## Strain along [111] under uniaxial stress and the mean nearest-neighbour distance of MgSe (rock salt)

We search for the strain along [111] under uniaxial stress that brings the mean nearest-neighbour distance of MgSe (rock salt) to 2.718 Å within 0.001 Å, using HSE06 in VASP. The setup permits calculations at -3, -2, -1 and 0 % and at no other settings.

Starting at 0 %, the result is 2.728 Å. The current result is too high, and stretching a crystal usually moves its atoms apart. The search therefore tries −2 % next and obtains 2.718 Å. That meets the target of 2.718 Å within the tolerance, and the search stops.